My target is a density of 2.039 g/cm³ for Li2O (antifluorite), with a tolerance of 0.005 g/cm³. I vary the biaxial strain in the (111) plane and calculate each setting with PET-OMat-S in UPET. I can only run calculations at the following settings: -1.2, 0, +1.2 and +2.4 %.

I started at 0 %, which gives 2.004 g/cm³. The value so far was too low. Since stretching a crystal usually lowers its density, I moved to -1.2 %, on the side this points to, and obtained 2.039 g/cm³. This meets the target within the tolerance, so I concluded the search after two runs.